I was looking for one among 12 crystals of space group P4/mmm that contain platinum with a mean nearest-neighbour distance of 2.591 Å, to within 0.008 Å. Each candidate was calculated in turn in the unnamed code using r2SCAN. The table below gives the known mean atomic mass of each candidate.

\begin{tabular}{lr}
\hline
candidate & mean atomic mass (u) \\
\hline
Fe4CoNi2Pt & 74.3 \\
LiZnPt6 & 155.3 \\
MgTaPt2 & 148.9 \\
PtMo & 145.5 \\
LiCdPd5Pt & 105.8 \\
Ta2PtW & 185.2 \\
PtWMo2 & 142.7 \\
Cs2PtCl4 & 86.1 \\
AgPt5 & 180.5 \\
FeNiPt2 & 126.2 \\
Pt3Rh & 172.0 \\
Al5Cu3Pt2 & 71.6 \\
\hline
\end{tabular}

Earlier results for crystals of space group P4/mmm that contain platinum showed that those with a higher mean atomic mass mostly had a larger mean nearest-neighbour distance, so I used that to guide the choice.

First I calculated MgTaPt2. Its mean nearest-neighbour distance was 2.786 Å.

Since the value was too high, I went for Al5Cu3Pt2, with a lower mean atomic mass of 71.6 u. It came out at 2.596 Å.

That was it: Al5Cu3Pt2 came out at 2.596 Å, meeting the target of 2.591 Å. The search took two runs.